**Ni3Ag3Sn2 (P4mm): reaching a target lattice parameter c by varying the pressure**

For Ni3Ag3Sn2 (P4mm), we look for the pressure that brings the lattice parameter c to 7.8546 Å, allowing a tolerance of 0.0100 Å. Each run is a MACE-MPA-0 calculation in MACE. We are restricted here to a fixed set of settings, namely 0, 2, 4 and 6 GPa.

At 0 GPa, the first calculation yields 8.0124 Å. We know that pressure usually shortens the lattice parameters. With the current value too high, this points to 2 GPa as the next setting, and the run there gives 7.9328 Å. If we draw a straight line through the last two results, it meets the target near 4.0 GPa. We therefore run at 4 GPa, the closest available setting, and obtain 7.8588 Å. The result is within the tolerance of the target value, so no further runs are needed. In total the search took three runs.